Searching crystals that contain zirconium for a chosen minimum direct gap

Using HSE06@PBE in GPAW, we calculate the minimum direct gap of 16 crystals that contain zirconium one at a time until one reaches 1.73 eV, within 0.20 eV. Before these calculations, the crystal structures had been relaxed with PBEsol.

The known mean atomic mass of each candidate is shown below.

| candidate | structure | mean atomic mass (u) |
|---|---|---|
| Zr2HfSiO8 | I-4 | 43 |
| Sr2Zr7O16 | R-3 | 43 |
| Ba2ZrHfO6 | Fm-3m | 64 |
| Zr3SnO8 | R-3 | 43 |
| SrZrO3 | Amm2 | 45 |
| ZrSnPb2O6 | R3m | 72 |
| CaZr2PbO6 | P4mm | 53 |
| BaZrPb2O7 | Imma | 69 |
| ZrHfSn2O6 | P4/mmm | 60 |
| ZrHf3S8 | Pmm2 | 74 |
| ZrHf2GeO8 | C2/m | 54 |
| BaNaZrNbO6 | F-43m | 44 |
| Sr2ZrHfO6 | Pmna | 54 |
| Zr2GeSnO8 | Pmm2 | 42 |
| Zr3HfS8 | Amm2 | 59 |
| SrMgZrHfO6 | Pmm2 | 48 |

Within crystals that contain zirconium, earlier results link a higher mean atomic mass to a smaller minimum direct gap in most cases, which offers a guide for the search.

We begin with ZrSnPb2O6, for which the calculation gives 4.11 eV.

Since the value is too high, we move to a crystal with a higher mean atomic mass, namely ZrHf3S8 at 74 u. Its result is 1.76 eV.

This crystal is therefore the one being looked for, and the search stops.